The Debye temperature of 11 crystals of space group P4/mmm is computed candidate by candidate at the PET-OMat-S level in UPET until a value of 590.8 K within 10.0 K is obtained.

Values of the mean nearest-neighbour distance from earlier calculations are given below for all candidates.

```
candidate   mean nearest-neighbour distance (Å)
MnFe2Co                                    2.45
TaVIr2                                     2.69
HfNbC2                                     2.28
InNi2Sb                                    2.77
MgTaPt2                                    2.81
TiNbRu2                                    2.68
AlCu2W                                     2.57
Sr2VGaO6                                   2.06
Al6CoPtRh4                                 2.58
HfZnPd6                                    2.77
MnFeNi4Pd2                                 2.58
```

Earlier results for crystals of space group P4/mmm show that a larger mean nearest-neighbour distance mostly goes with a lower Debye temperature, and this trend is used to guide the choice of candidates.

The first candidate, AlCu2W, yields a Debye temperature of 392.9 K. The result lies below the target, and the next candidate is therefore HfNbC2, whose mean nearest-neighbour distance is smaller at 2.28 Å. A value of 599.9 K is obtained. The target of 590.8 K is thus met by this crystal, and no further candidates were examined.